## Search among crystals of space group Fm-3m for a given effective electron mass

I am looking for a crystal among 11 crystals of space group Fm-3m whose effective electron mass is 0.368 mₑ, give or take 0.030 mₑ. Each candidate is calculated separately with r2SCAN in GPAW 26.7.0. Earlier calculations give the band gap for each candidate, as follows.

```
candidate   band gap (eV)
Sr2HfSnO6           4.888
K2CaMgF6            7.692
K2NaRhF6            2.538
Ca2FeH6             2.016
TaSn2BiO6           0.463
Na2TaNbO6           2.398
ScTaGe2O6           1.929
Cs2AgSbBr6          1.110
ScTaSn2O6           2.215
Rb2InAgF6           2.279
Na3InF6             5.702
```

My choice follows a trend from earlier results for crystals of space group Fm-3m: a larger band gap mostly means a larger effective electron mass.

Starting with K2CaMgF6, I obtain an effective electron mass of 0.540 mₑ. That is too high, so the next candidate should have a smaller band gap. I chose Na3InF6, whose band gap is 5.702 eV. It gives 0.579 mₑ. The result for Na3InF6 moved away from the target, against the rule of thumb, so band gap is not the only factor. I continue the search. Since the result is above the target, I picked a crystal with a smaller band gap: Sr2HfSnO6, at 4.888 eV. It gives 0.362 mₑ. That is within tolerance of the target, so this is the crystal the search was for.